The aim is to find, by calculation with r2SCAN in VASP, the share of P replaced by As for which the net spin moment per atom of Fe2P (P-62m) equals 1.05 μB within 0.02 μB. Before these calculations, all structures were relaxed with PBE. Calculations are available at 0, 33.3, 66.7 and 100 % and at no other settings.

Starting at 100 % gives a value of 1.48 μB. Too high a value from the first run, made at the end of the available range, leaves only one direction open. The next run therefore uses 33.3 % and gives 1.11 μB. That step was in the right direction, though too short. Going on to 0 % gives 1.05 μB. With this result inside the tolerance, the search stops here, having taken three runs.